**Screening crystals of four elements for a given effective electron mass**

The aim is to find, among 12 crystals of four elements, one with an effective electron mass of 1.32 mₑ (tolerance 0.02 mₑ). Each candidate is calculated in turn with r2SCAN in GPAW.

From earlier calculations, the candidates have the following band gaps:

```
candidate    structure  band gap (eV)
YScInN3             Pm           1.59
CaCdHg6S8        P-42m           0.61
K3NaSe2O6          P-3           4.83
CaCdPF          P4/nmm           1.61
Mg6TeSO12          R-3           3.77
Si2GeSnO8         Cmm2           3.36
ZrZnCu2Se4       I-42m           1.01
Zn2Cd4Te5Se       Pmm2           1.14
BaSr2Hf3O9      P4/mmm           4.23
GaInCdS4          Ama2           1.67
CaMg2CdSe4          Cm           2.48
AlAgTeS           Pmm2           0.30
```

Following earlier results for crystals of four elements, in which a larger band gap mostly came with a larger effective electron mass, the choice is made accordingly.

The search begins with Zn2Cd4Te5Se, at 0.10 mₑ.

Since the value is too low, we pick K3NaSe2O6 with its larger band gap (4.83 eV) and obtain 1.33 mₑ.

The target, 1.32 mₑ, is met within tolerance, so the search ends with this crystal after two runs.